Question: which of 10 films with (0001) faces reaches a work function of 4.303 eV, within 0.030 eV? Candidates are taken one by one and calculated with LDA in VASP. From previous calculations, the mean nearest-neighbour distances of the candidates are:

| candidate | crystal structure | film | mean nearest-neighbour distance (Å) |
|---|---|---|---|
| Al3Ni2(0001) | P-3m1 | 4.9 Å | 2.386 |
| In3Ni2(0001) | P-3m1 | 5.2 Å | 2.625 |
| Mg3In3Sn2(0001) | – | 10 Å, In at the surface | 3.049 |
| FeNi(0001) | – | 8 Å, Fe at the surface | 2.412 |
| Ti(0001) | hcp | 15.8 Å | 2.732 |
| Mg3Zn3Sn2(0001) | – | 10 Å, Zn at the surface | 2.820 |
| LaLu2Sc(0001) | – | 8 Å, Lu at the surface | 3.227 |
| TaSi(0001) | P6_3/mmc | 9.8 Å | 2.448 |
| In2Ni2Ge(0001) | – | 10 Å, Ge at the surface | 2.503 |
| GaP(0001) | R-3m | 18.9 Å | 2.292 |

The choice is guided by a trend seen earlier for films with (0001) faces. Those with a larger mean nearest-neighbour distance mostly show a smaller work function. The first candidate is TaSi(0001), with a work function of 4.792 eV. Since the value lies above the target, we take Ti(0001), whose mean nearest-neighbour distance is larger at 2.732 Å. Its result is 4.660 eV. That is above the target, so the next candidate has a larger mean nearest-neighbour distance: Mg3In3Sn2(0001), at 3.049 Å. It gives 4.190 eV. Too low, so a smaller mean nearest-neighbour distance is wanted next. Mg3Zn3Sn2(0001), with 2.820 Å, gives 4.517 eV. The runs are finished, with no crystal reaching the target. The search rule and the results collected so far suggest a mean nearest-neighbour distance between 2.820 Å and 3.049 Å. Among the candidates not yet tried, none falls between these two values. The best result came from Mg3In3Sn2(0001), at 4.190 eV.